The task is to find the strain along [11-20] under uniaxial stress at which BN (P6_3/mmc) has a uniaxial stress of 17.80 GPa, within 2.00 GPa. The runs use rev-vdW-DF2 in VASP 6.6.1. At settings other than -2.4, -1.2, +1.2 and +2.4 %, no runs are possible.

Starting at +1.2 %, the result is 9.78 GPa. So far the result is too low, and more stretching needs more tensile stress. This points to +2.4 % as the next setting. It gives 18.93 GPa. Here the result meets the target of 17.80 GPa within the tolerance, and the search is finished.